Suppose we need the volume per atom of AlBN2 (P3m1) to be 13.51 Å³, within 0.40 Å³. We find the share of N replaced by P that achieves this by calculating with PET-OMat-S in UPET at one setting after another. The available settings are 0, 25, 50, 75 and 100 %. Any answer therefore has to be one of these values.

The first run, at 50 %, gives 11.65 Å³. This is too low, and a single run does not tell us which way to go. So we make a second run, at 25 %, which gives 9.95 Å³. Assuming the result changes linearly through the last two runs, the target lies at about 77 %. Using the nearest possible setting, 75 %, we obtain 13.59 Å³. That is what we were looking for. The run at 75 % gives 13.59 Å³, and the search is finished after three runs.